**The maximum zone-centre phonon frequency without LO shift across crystals of three elements: a search for a set value**

This search looks for a crystal with a maximum zone-centre phonon frequency without LO shift of 661.2 cm⁻¹, within 30.0 cm⁻¹, among 13 crystals of three elements. Each candidate is calculated separately with PBEsol as implemented in VASP 6.6.1. The bulk modulus of each candidate is known from earlier calculations and is listed below.

```
candidate,bulk modulus (GPa)
Al4CuMo (I4/mmm),111
Hg4Se3S (P-43m),53
CdHg2Te3 (P3m1),42
CoCuSn2 (P-3m1),116
In2Si2O7 (C2/m),162
Si3GeO8 (C2/m),278
MgCd3Te4 (P-4m2),40
NbAlO4 (Pbcn),242
ZrGeO4 (I-4m2),180
LuPd2Si2 (I4/mmm),148
ScNbSi2 (Pmn2_1),147
AlSbN2 (R-3m),180
Sc4InN5 (I4/m),205
```

Within crystals of three elements, earlier results associate a higher bulk modulus mostly with a higher maximum zone-centre phonon frequency without LO shift, which guides the choice.

CoCuSn2 is calculated first. Its maximum zone-centre phonon frequency without LO shift is 249.0 cm⁻¹. Since the value falls short of the target, the search moves to a higher bulk modulus and takes NbAlO4 (242 GPa). Its result is 840.4 cm⁻¹. From the last two results, a linear estimate locates the target at a bulk modulus of about 204 GPa. Sc4InN5, at 205 GPa, is the closest candidate left and gives 548.8 cm⁻¹. The search ends without a match. Given the results so far and the rule that guided the search, the wanted crystal should have a bulk modulus between 205 GPa and 242 GPa, yet none of the untried candidates falls in that interval. The closest result was that of Sc4InN5, at 548.8 cm⁻¹.